**A survey of crystals of four elements for a prescribed effective electron mass**

Among 17 crystals of four elements, a crystal is sought with an effective electron mass of 0.76 mₑ, within a tolerance of 0.03 mₑ. The effective electron mass of each candidate is calculated in turn with GLLB-SC, using GPAW 26.7.0. These calculations start from structures that had already been relaxed with PBE.

The candidates, together with their band gaps from earlier calculations, are listed below.

```
candidate           band gap (eV)
CsGeI2Br (Pmmm)             2.697
YScGaN3 (P3m1)              2.392
Zn3TeSeS (P3m1)             0.841
ScAlGaN3 (P3m1)             3.023
Zn2CdSe2S (Cm)              1.938
MgZn2CdSe4 (P-42m)          2.379
MgZn3Si4N8 (P1)             5.105
ZnPbTeSe (R3m)              1.885
ScGa2BAs4 (Pm)              0.550
ScAlSi2O7 (C2)              8.151
Cs2NaYCl6 (Fm-3m)           8.794
MgHg3Sn2Se8 (C2)            1.069
ZnPbSeS (P3m1)              1.968
MgZnPbS3 (Imm2)             1.400
ScGaIn2N4 (P3m1)            1.692
Li2ZnSnSe4 (I-4)            2.759
CaMgHN (I4_1md)             3.769
```

The choice is guided by a trend in earlier results for crystals of four elements: those with a larger band gap mostly show a larger effective electron mass.

MgHg3Sn2Se8 is calculated first and gives 0.11 mₑ. This result is too low, so a crystal with a larger band gap is taken next: MgZn3Si4N8, with a band gap of 5.105 eV. It gives 0.34 mₑ. The result lies below the target. A candidate with a larger band gap is therefore selected, namely ScAlSi2O7, at 8.151 eV, and its calculation yields 0.74 mₑ. The result matches the target of 0.76 mₑ, so this crystal is the one sought.